Finding the biaxial strain in the (0001) plane that gives WSeS (P-3m1) a chosen minimum direct gap

The target is a minimum direct gap of 2.2 eV for WSeS (P-3m1), within 0.1 eV, and the variable to adjust is the biaxial strain in the (0001) plane. Each run was a calculation with HSE06@PBE in GPAW. The crystal structures had already been relaxed with PBE+D3(BJ) before these calculations were done. In practice, runs were possible at the following settings and no others: -1.5, 0, +1.5 and +3 %.

The first run, at −1.5 %, gives 2.5 eV.

The first run used the setting at one end of the available range, and the value it gave was too high. This meant that only the settings on one side of it were left to try, so the next run used 0 %, which gave 2.2 eV.

Since this is within the tolerance, the search stopped at this point, having taken two runs.